Screening of crystals that contain molybdenum for a target density of states near the Fermi level

Among 12 crystals that contain molybdenum, one with a density of states near the Fermi level of 0.298 states/eV per atom, within 0.030 states/eV per atom, is sought. The density of states near the Fermi level is calculated for one candidate at a time at the PBEsol level with the unnamed plane-wave code.

Earlier calculations provide the mean nearest-neighbour distance of every candidate, and these values are collected below.

| candidate | structure | mean nearest-neighbour distance (Å) |
|---|---|---|
| TaMo2CN2 | P-6m2 | 2.181 |
| TiAlWMo | F-43m | 2.708 |
| ZrMoN | P3m1 | 2.147 |
| NiMo | R-3m | 2.640 |
| NbIr2Mo5 | P-4m2 | 2.554 |
| TaAlMoC | P6_3mc | 2.281 |
| CoCu2Mo | P4mm | 2.485 |
| TiMo3 | Cmmm | 2.689 |
| NbMoSiC | P-6m2 | 2.267 |
| ZrMoC | I4_1md | 2.083 |
| WMoSiB | P3m1 | 2.322 |
| Au7Mo | Fm-3m | 2.891 |

Earlier results for crystals that contain molybdenum show that a larger mean nearest-neighbour distance mostly goes with a higher density of states near the Fermi level, and this trend is used to guide the choice of candidates.

The first candidate, TaAlMoC, yields a density of states near the Fermi level of 0.414 states/eV per atom. Since this result is too high, a crystal with a smaller mean nearest-neighbour distance is selected next: TaMo2CN2, with 2.181 Å, which gives 0.303 states/eV per atom. This result is within the tolerance, so this crystal was identified as the one sought.